To identify a crystal with a mean nearest-neighbour distance of 2.48 Å (tolerance 0.03 Å) among 12 crystals that contain antimony, PBEsol calculations were run in VASP for one candidate at a time. The table below lists the mean atomic mass, known in advance for each candidate.

| candidate | mean atomic mass (u) |
|---|---|
| TlGe2SbN4 (I-4) | 66 |
| GaIn4SbAs4 (Imm2) | 95 |
| AlIn4Sb5 (Imm2) | 110 |
| B2SbP (P3m1) | 44 |
| Ni2Cu7Sn2Sb (P-3m1) | 77 |
| Al4GaSb5 (Cm) | 79 |
| In7Au4Sb (Amm2) | 143 |
| NiSbO3 (R3c) | 46 |
| Al5InSbAs5 (Pm) | 62 |
| Ga3InSb3P (Cm) | 90 |
| Ag2Sb8O21 (C2/m) | 49 |
| Mg6SbPN2 (P4/mmm) | 33 |

Earlier results for crystals that contain antimony had shown a tendency for those with a higher mean atomic mass to have a larger mean nearest-neighbour distance as well, and the search made use of this.

The search began with Mg6SbPN2, which gave 2.28 Å.

As the last result was too low, the search moved to a higher mean atomic mass and took Ag2Sb8O21 (49 u), giving 2.02 Å.

Contrary to the expected trend, Ag2Sb8O21 gave a value further from the target, which showed that the mean atomic mass was not the sole factor. The search was continued. Since the value fell short of the target, the next candidate had a higher mean atomic mass. This was GaIn4SbAs4 (95 u), which gave 2.58 Å.

The straight line through the previous two results reached the target at a mean atomic mass of about 87 u. Among those left, Ga3InSb3P was nearest, at 90 u, and its result was 2.53 Å.

Since the value exceeded the target, the next candidate had a lower mean atomic mass. This was Al4GaSb5 (79 u), which gave 2.66 Å.

For Al4GaSb5, the value moved away from the target in spite of the rule of thumb. Other factors besides the mean atomic mass evidently played a role, and further candidates were calculated. The next candidate, Al5InSbAs5, was chosen for its lower mean atomic mass of 62 u, because the previous value was too high. It gave 2.49 Å.

This matched the target of 2.48 Å within the tolerance, so this crystal was the one being looked for.